Among 10 crystals that contain indium, one with a shear modulus of 56 GPa, within 2 GPa, is sought. The shear modulus is calculated for one candidate after another with PBE in VASP. The candidates are listed below together with their formation energy, taken from earlier calculations.

```
candidate   structure  formation energy (eV/atom)
Sc2InN3          Immm                       −1.13
AlInO3            R32                       −2.20
ScAlIn2N4        P3m1                       −0.64
Al2In2AsP3       Pmm2                       −0.39
ScAl2InO6       P-3m1                       −2.77
LiZr2InNi        Cmmm                       −0.22
Al4InAs2P3        R3m                       −0.48
NaInS          P4/mmm                       −0.48
AlGaInP3         Imm2                       −0.41
Al3InAs3P        Pmm2                       −0.44
```

Earlier results for crystals that contain indium show that a higher formation energy mostly goes with a lower shear modulus. This is used to guide the choice.

As the first candidate, Al2In2AsP3 is calculated, and its shear modulus comes out as 36 GPa.

As the value is too low, Sc2InN3 is calculated next, its formation energy being lower at −1.13 eV/atom. The result is 118 GPa.

With a straight line through the last two results, the target is placed at a formation energy of about −0.57 eV/atom. Of the candidates left, ScAlIn2N4 is nearest, at −0.64 eV/atom, and the result is 57 GPa.

The target is met by this crystal, so no further candidates are examined.